The strain along [100] under uniaxial stress is sought at which In2TeSe (Cm) has a band gap of 0.282 eV within 0.006 eV. Each run is a PBE+D4 calculation in CP2K. Calculations are available only at -2.4, -1.6, -0.8 and 0 %.

The search begins at 0 %, giving 0.196 eV.

The first run used an extreme setting and gave a value that is too low, which leaves settings on one side only. The next is -0.8 %, giving 0.239 eV.

A straight line through the last two runs reaches the target at about -1.60 %. The nearest available setting, -1.6 %, gives 0.281 eV.

The result is within the tolerance, so the search stops here, after three runs.